Target: a density of states at the Fermi level of 0.47 states/eV per atom for ZrTiSe4 (single layer), within 0.01 states/eV per atom, reached by adjusting the biaxial strain in its plane. Method: GFN1-xTB, in tblite. The possible settings for a run are limited to -1.6, -0.8, 0, +0.8 and +1.6 %, so the answer has to be found among these values.

We begin at 0 %, which yields 0.43 states/eV per atom. This is too low. One run does not show which way to move, so a second run is made at +0.8 %. It gives 0.37 states/eV per atom. The last two runs, joined by a straight line, point to roughly -0.53 %. The closest setting that can be used is -0.8 %, and it yields 0.47 states/eV per atom. With this the target of 0.47 states/eV per atom is met within the tolerance, and the search is complete.